Here 9 strontium-doped crystals are screened for a substitution energy of −1.51 eV, with a tolerance of 0.10 eV, by calculating one candidate after the other with PET-MAD-S 1.6 in UPET 0.3.1. From earlier calculations, the change in volume per atom of each candidate is already known:

| candidate | crystal structure | defect | change in volume (%) |
|---|---|---|---|
| La2CuSi3 | P-6m2 | Sr-doped, cell of 24 atoms | 0.7 |
| BaSi2 | CdI2 type | Sr-doped, cell of 27 atoms | −0.6 |
| MoP | WC type | Sr-doped, cell of 36 atoms | 3.5 |
| BaPtSi3 | I4mm | Sr-doped, cell of 25 atoms | −1.2 |
| LaSi2 | I4_1/amd | Sr-doped, cell of 30 atoms | 0.6 |
| CsRbPtI6 | F-43m | Sr-doped, cell of 36 atoms | −0.5 |
| Cs2SeBr6 | Fm-3m | Sr-doped, cell of 36 atoms | −1.5 |
| LaZnSbS | P4/nmm | Sr-doped, cell of 32 atoms | 1.0 |
| LaAs | rock salt | Sr-doped, cell of 54 atoms | 0.2 |

Among strontium-doped crystals, earlier results indicate that a larger change in volume per atom usually goes with a higher substitution energy. That trend is used to guide the search. The first candidate is Sr-doped La2CuSi3, and its substitution energy comes out at 0.84 eV. That is too high, so the next candidate should have a change in volume per atom that is smaller: Sr-doped Cs2SeBr6, with −1.5 %. It gives −1.50 eV. That matches the target of −1.51 eV, and the search ends after two runs.